At which biaxial strain in the (10-10) plane does the minimum optical phonon frequency of SiBPN4 (R3) reach 212 cm⁻¹, within 3 cm⁻¹? We answer this with PBEsol calculations in the unnamed code. The accessible settings are restricted to 0, +1.5, +3 and +4.5 %.

A first calculation at 0 % yields 190 cm⁻¹.

The opening run at an extreme setting came out too low, which leaves settings on one side only. At +3 %, the value is 229 cm⁻¹.

A linear estimate from the last two runs points to about +1.7 %. We run the nearest setting, +1.5 %, and obtain 212 cm⁻¹.

The result lies within tolerance, so the search stops after three runs.